For BaSrHfTiO6 (Cm), which strain along [001] under uniaxial stress gives a transverse strain of 0.251 %, within 0.050 %? We answer this with calculations in UPET, using PET-MAD-S 1.6. Calculations can be run only at the following settings: -2, -1, +1 and +2 %.

Starting at -2 %, we obtain 0.535 %. So far the result is too high. Given that a crystal that is stretched in one direction usually shrinks across it, the setting on the side indicated is +1 %, and it yields -0.247 %.

A linear estimate from the last two runs puts the target at roughly -0.9 %. We therefore run at -1 %, the closest available setting, and obtain 0.264 %. Since this is close enough to 0.251 %, the search ends at this point.